Problem: for ZrNb2N3 (Immm), which biaxial strain in the (001) plane brings the volume per atom to 11.21 Å³ within 0.02 Å³? Each trial is a PET-MAD-S 1.6 calculation in UPET. We may compute the crystal at -2, -1, 0, +1 and +2 % and at no other setting.

At 0 %, the first run gives 11.32 Å³. So far the result is too high, and stretching a crystal usually gives it more volume. This points to -2 %, which gives 11.09 Å³.

By a straight line through the last two runs, the target lies at about -1.0 %. Running -1 %, the closest available, yields 11.21 Å³. This matches 11.21 Å³ within the tolerance, which ends the search.